## Adjusting pressure to reach a target lattice parameter a in Ti3Ta2Nb2N7 (R3m)

This section reports on a search for the pressure at which Ti3Ta2Nb2N7 (R3m) attains a lattice parameter a of 3.002 Å, with a tolerance of 0.002 Å. All runs use PET-OMAD-S in UPET 0.3.1. The runs are restricted to 0, 3, 6 and 12 GPa, and no other settings are available.

The initial run was made at 0 GPa and produced 3.024 Å. It is established that pressure usually shortens the lattice parameters. Given that the value so far is too high, the next setting to examine is 3 GPa, and its result is 3.012 Å. A straight line through the last two runs reaches the target at about 5.5 GPa. The nearest available setting is 6 GPa, which gave 3.002 Å. The result is within the tolerance, so no further runs are required.